# Which strain along [001] under uniaxial stress gives GeO2 (rutile) the required minimum direct gap

WC calculations in FLEUR locate the strain along [001] under uniaxial stress that gives GeO2 (rutile) a minimum direct gap of 1.939 eV, within 0.020 eV. Before these runs, PBEsol relaxes each crystal structure. The available runs cover -3.6, -2.4, -1.2 and 0 % and no settings in between.

The first run, at −1.2 %, gives 1.670 eV.

With the value too low and only one run done, we test 0 % to find the direction. It returns 1.540 eV.

The linear estimate from the last two runs puts the target near −3.7 %. We run the closest setting, −3.6 %, and get 1.938 eV.

This meets the target: −3.6 % gives 1.938 eV, after three runs.